The question for Zr2PtS6 (P-31m) is at which biaxial strain in the (0001) plane its median optical transition energy reaches 3.012 eV, within 0.005 eV. We are answering it with rev-vdW-DF2 calculations in VASP. The available settings are -1, 0, +1 and +2 %, and nothing in between can be run.

Starting from 0 %, we get 2.947 eV. This falls short of the target, and a single run gives no direction, so we added a run at +1 %. The result is 2.975 eV. Drawing a straight line through the last two results puts the target near +2.3 %. We ran the closest available setting, +2 %, and got 3.011 eV. This meets the target of 3.012 eV within the tolerance, and the search is finished.